We search for the strain along [0001] under uniaxial stress that brings the mean nearest-neighbour distance of MgSn3 (P6_3/mmc) to 3.2356 Å within 0.0007 Å, using r2SCAN in the unnamed plane-wave code. Runs are available at -1, -0.5, 0, +0.5 and +1 % and at no other setting.

The first run, at 0 %, gives 3.2410 Å.

The value lies above the target. With only one run, the direction is unclear, so a second run at -1 % follows and gives 3.2483 Å.

The value moves away from the target, so the next run lies on the other side, at +0.5 %, and yields 3.2372 Å.

The change points the right way but falls short. We go on to +1 % and obtain 3.2336 Å.

Settings +0.5 % and +1 % are neighbours, and their results enclose the target of 3.2356 Å. Neither result lies within the tolerance, so the search stops without a match. The nearest result belongs to +0.5 % (3.2372 Å), and a straight line between the two reaches 3.2356 Å at roughly +0.72 %.